The question is which of 16 crystals that contain tellurium has a minimum direct gap of 1.7 eV, within 0.1 eV. I calculate the minimum direct gap with r2SCAN0 in VASP, one candidate at a time. I did not relax the structures in this step. They had been relaxed with PBEsol beforehand. I start from the mean atomic mass, which is available for all candidates:

```
candidate	mean atomic mass (u)
CdTe (wurtzite)	120.00
MgCdTe2 (P3m1)	97.98
ZnCdTe2 (P-4m2)	108.25
MgPbTeSe (R3m)	109.52
HgPb3Te4 (R3m)	166.57
HgPb2Te2S (P3m1)	150.38
ScBiTeO2 (I4mm)	82.71
Cd2TeS (P3m1)	96.12
Mg2HgTe2S (P3m1)	89.41
Cd3HgTe4 (R3m)	131.03
MgHgTeSe (R3m)	107.87
CaTe (P6_3/mmc)	83.84
AlCuTeS (I2_12_12_1)	62.55
MgTe (wurtzite)	75.95
Mg2TeS (P3m1)	52.07
Zn2HgTe2S (P3m1)	103.10
```

Earlier results for crystals that contain tellurium show that those with a higher mean atomic mass mostly have a smaller minimum direct gap. This relation guides the choice among the candidates.

I began with Mg2HgTe2S. Its minimum direct gap comes out as 2.4 eV. Since the result is above the target, I picked a crystal with a higher mean atomic mass: MgPbTeSe, at 109.52 u. It gives 2.3 eV. The value lies above the target, which points to a higher mean atomic mass. The next candidate is Cd3HgTe4, with 131.03 u, and it yields 1.7 eV. The result meets the target value 1.7 eV, so this is the crystal I was looking for.